### Searching crystals of two elements for a wanted shortest interatomic distance

The task is to find which of 12 crystals of two elements has a shortest interatomic distance of 2.573 Å, within 0.040 Å. For this, the shortest interatomic distance of one candidate after another is calculated with PBE, using the unnamed plane-wave code.

Before the search is started, the mean atomic mass is known for every candidate, as shown below.

<table>
<tr><th>candidate</th><th>structure</th><th>mean atomic mass (u)</th></tr>
<tr><td>AlFe</td><td>CsCl type</td><td>41.41</td></tr>
<tr><td>HgS</td><td>zinc blende</td><td>116.33</td></tr>
<tr><td>SiC</td><td>Pm-3n</td><td>20.05</td></tr>
<tr><td>Li3N</td><td>P6/mmm</td><td>8.71</td></tr>
<tr><td>NiSi</td><td>Pnma</td><td>43.39</td></tr>
<tr><td>WSi2</td><td>Fddd</td><td>80.00</td></tr>
<tr><td>BC5</td><td>I-4m2</td><td>11.81</td></tr>
<tr><td>BN</td><td>zinc blende</td><td>12.41</td></tr>
<tr><td>Cu2O</td><td>Pn-3m</td><td>47.70</td></tr>
<tr><td>HgSe</td><td>zinc blende</td><td>139.78</td></tr>
<tr><td>TiN</td><td>rock salt</td><td>30.94</td></tr>
<tr><td>La2O3</td><td>P-3m1</td><td>65.16</td></tr>
</table>

From earlier results it is known that, for crystals of two elements, the shortest interatomic distance is mostly larger when the mean atomic mass is higher. This rule, which is limited to crystals of two elements, is followed here.

1. The calculation is first made for NiSi, giving 2.287 Å.
2. The value is too low. The next candidate is therefore WSi2, whose mean atomic mass of 80.00 u is higher, and 2.593 Å is found for it.

With this crystal the target is reached, so no further candidates need to be calculated.